**Finding the biaxial strain in the (001) plane that gives WSiGe (I4mm) a chosen density**

The density of WSiGe (I4mm) is to be brought to 10.633 g/cm³, within 0.010 g/cm³, by choosing the biaxial strain in the (001) plane. PBE calculations in SIESTA 5.4.2 are used. The possible settings are 0, +0.5, +1 and +1.5 %. Values between them were not calculated.

The search starts at 0 %. This gives 10.720 g/cm³. So far the value was too high. The search moved to +1 % because stretching a crystal usually lowers its density. This run gave 10.549 g/cm³.

The last two runs define a straight line. It meets the target at about +0.51 %. The next run is at +0.5 %, the nearest setting. The result is 10.634 g/cm³. This is within the tolerance, and the search ended.